Goal: among 10 films with (11-20) faces, find one with an ionisation energy of 4.68 eV within 0.03 eV. Each candidate is calculated in turn with r2SCAN using VASP. Geometries come from an earlier relaxation with PBEsol. Earlier calculations give the band gap of each candidate:

```
candidate          crystal structure    film  band gap (eV)
SrZn2SbAs(11-20)                P3m1   6.5 Å           0.90
B2PN(11-20)                     P3m1   5.8 Å           1.10
ScGaInN3(11-20)                 P3m1   6.3 Å           0.16
Ga3AsP2(11-20)                  P3m1   7.8 Å           1.37
Ga2AsP(11-20)                    R3m   7.8 Å           1.35
B3PN2(11-20)                    P3m1   8.3 Å           0.37
AlBN2(11-20)                     R3m   8.5 Å           2.96
Ge4SnTe2S3(11-20)                R3m   4.0 Å           1.26
CdO(11-20)                  wurtzite   5.4 Å           1.18
GeTe(11-20)                      R3m  12.5 Å           0.71
```

Among films with (11-20) faces, earlier results show that a larger band gap mostly goes with a higher ionisation energy, and the choice follows this. With AlBN2(11-20) as the starting point, the result is 5.19 eV. Too high. Turning to a smaller band gap, the next candidate is Ga3AsP2(11-20) (1.37 eV), which gives 5.44 eV. Contrary to the rule of thumb, Ga3AsP2(11-20) takes the result away from the target, showing that band gap is not the whole story. Searching continues. Since the result exceeds the target, B3PN2(11-20) follows, with a smaller band gap of 0.37 eV, and yields 4.68 eV. With a result matching 4.68 eV, this crystal is the one looked for. It took three runs.